Here it is shown how the strain along [110] under uniaxial stress can be found at which the maximum zone-centre phonon frequency without LO shift of BaIF (P4/nmm) equals 240.42 cm⁻¹ to within 0.50 cm⁻¹. Each run is a calculation with PBE in the unnamed plane-wave code. It should be kept in mind that runs are possible at -2.25, -1.5, -0.75 and 0 % and at no other settings.

The first run is made at −0.75 %, and a value of 241.33 cm⁻¹ is obtained. The result is too high, but with only one run it is not known which way the setting should be changed. A second run is therefore made at −1.5 %, and 244.55 cm⁻¹ is obtained.

Since the last step went the wrong way, a setting on the other side is tried next: 0 %. This gives 238.80 cm⁻¹. No available setting gives a result within the tolerance. The target, 240.42 cm⁻¹, falls between the results of −0.75 % and 0 %, which are adjacent settings. Of these, −0.75 % comes closest, with 241.33 cm⁻¹. If a straight line is drawn between the two results, it meets the target at roughly −0.48 %.

All runs described above are listed in the table below, in the order in which they were made.

```json
[
  {"strain (%)": -0.75, "max. phonon at Γ, no LO shift (cm⁻¹)": 241.33},
  {"strain (%)": -1.5, "max. phonon at Γ, no LO shift (cm⁻¹)": 244.55},
  {"strain (%)": 0, "max. phonon at Γ, no LO shift (cm⁻¹)": 238.80}
]
```